This entry records a search for the biaxial strain in the (001) plane that brings the mean nearest-neighbour distance of CsF (rock salt) to 2.954 Å, with a tolerance of 0.002 Å. Each run uses PBEsol in Quantum ESPRESSO. Runs can be carried out at 0, +1, +2 and +3 %, and nowhere in between.

The first run, at 0 %, gives 2.972 Å.
With the first result too high at an end of the range, only one side of the settings was left to try. Setting +2 % came next and yielded 2.940 Å.
A straight line through the last two runs reaches the target at about +1.1 %. The nearest available setting is +1 %, which gives 2.955 Å.
The result is within the tolerance, and no further runs are needed.